Finding a wanted shear modulus among crystals that contain aluminium

The aim is to find, among 10 crystals that contain aluminium, a crystal whose shear modulus is 80.67 GPa within 3.00 GPa. We use r2SCAN in the unnamed plane-wave code and calculate one candidate at a time.

The formation energy of each candidate is known from previous calculations and is given in the table.

```
candidate    structure  formation energy (eV/atom)
AlGa2In3P6        P31m                     −0.4435
ZrHf2AlN        Cmc2_1                     −1.0699
AlGaInP3        P6_3mc                     −0.5079
TiAl3       Cu3Au type                     −0.4165
Al3As2P           Imm2                     −0.6686
AlInO3             R32                     −2.4756
Zn2AlCu5        I4/mmm                     −0.1460
TiAl2Rh         P4/mmm                     −0.6873
Al3GaO6             R3                     −2.9952
AlInO3             R3c                     −2.5202
```

Earlier work on crystals that contain aluminium shows that their shear moduli mostly fall as their formation energies grow, so the formation energy of a candidate is a fair guide to its shear modulus.

The first candidate is ZrHf2AlN, and its shear modulus comes out as 103.68 GPa.

This is too high, so we go to a crystal with a higher formation energy: TiAl3, whose formation energy is −0.4165 eV/atom. It gives 79.01 GPa.

This is the crystal we were after, which ends the search after two runs.